For YIn2N3 (C2/c), the question was which biaxial strain in the (001) plane would bring the minimum direct gap to 2.10 eV, within 0.02 eV. Runs with GLLB-SC in GPAW were made to settle it. We took the crystal structures as previously relaxed with r2SCAN. Only -4.5, -3, -1.5 and 0 % were open to calculation, so the answer had to be chosen from among these values.

At -3 %, the first calculation gave 2.21 eV. The value was too high. Since one run could not tell us the direction, we tried -1.5 % next and obtained 2.10 eV. This fell within the tolerance, so the search was complete after two runs.